Among 9 crystals that contain tin, we look for one with an effective hole mass of 0.25 mₑ ± 0.03 mₑ. Candidates are calculated one by one with GLLB-SC in GPAW 26.7.0. The crystal structures had been relaxed with PBE+D3(BJ) before these calculations. The table lists the minimum direct gap of each candidate, taken from earlier calculations.

```
candidate   structure  minimum direct gap (eV)
HfSn3Se6S2       P3m1                      1.6
TiSn2SeS5        P3m1                      0.8
Pt2Sn2SeS7       P3m1                      1.7
Zr3SnSe7S        P3m1                      1.4
TiSnS4           P3m1                      1.3
ZrTiSn2S8          P2                      1.0
SnS2        CdI2 type                      2.9
HfSnS4           P3m1                      2.6
ZrSnS4           P3m1                      2.5
```

Earlier calculations on crystals that contain tin show minimum direct gaps and effective hole masses rising mostly together: a larger minimum direct gap tends to come with a larger effective hole mass. The search relies on this. The first candidate is SnS2, with an effective hole mass of 0.77 mₑ. The last result is above the target, so Pt2Sn2SeS7 follows, whose minimum direct gap of 1.7 eV is smaller. It yields 1.10 mₑ. The rule of thumb fails for Pt2Sn2SeS7, whose result is further from the target. Since the minimum direct gap does not tell the whole story, the search continues. Since the value exceeds the target, we pick TiSn2SeS5, with a smaller minimum direct gap of 0.8 eV. Its result is 0.24 mₑ. With this result, the crystal fits the target of 0.25 mₑ, and no further candidates are needed. The search took three runs.